We search 11 films that contain nitrogen for an electron affinity of 3.11 eV, within 0.09 eV, calculating one candidate at a time with rSCAN in VASP. The geometry comes from another method: we relax each crystal structure with PBEsol before computing anything else. Earlier calculations tell us the band gap of all the candidates. Let us write them down.

| candidate | crystal structure | film | band gap (eV) |
|---|---|---|---|
| Al2Ga5In3N10(11-20) | – | 8 Å, Al at the surface | 1.36 |
| Al5B2N7(110) | – | 11 Å, B at the surface | 1.73 |
| AlN(10-10) | wurtzite | 8.1 Å | 2.99 |
| Al5GaN6(10-10) | – | 9 Å, Al at the surface | 3.30 |
| TiSiN2O(010) | Cc | 11.6 Å | 2.14 |
| GaAlN2(11-20) | R-3m | 7.3 Å | 0.18 |
| ScAlN2(11-20) | R-3m | 9.1 Å | 1.28 |
| Sc2AlIn3N6(010) | – | 10 Å, N at the surface | 0.64 |
| BN(110) | zinc blende | 7.6 Å | 3.04 |
| Sb3N5(001) | Cmcm | 15.6 Å | 0.42 |
| Al2PN(11-20) | R3m | 8.6 Å | 0.98 |

Earlier results for films that contain nitrogen show that those with a larger band gap mostly have a smaller electron affinity. We use that to pick which candidate to try.

We start with Sb3N5(001), and its electron affinity comes out at 5.60 eV. Since we're above the target, we try Al5GaN6(10-10), with its larger band gap of 3.30 eV. It gives 2.84 eV. Fitting a straight line to the last two results, we land at a band gap of roughly 3.02 eV. Among those left, BN(110) is closest with 3.04 eV, and it gives 3.86 eV. So here is where the search ends. The results so far and the rule we follow put the band gap we want between 3.04 eV and 3.30 eV, but none of the untried candidates falls in that window. The closest we get is Al5GaN6(10-10)'s, at 2.84 eV.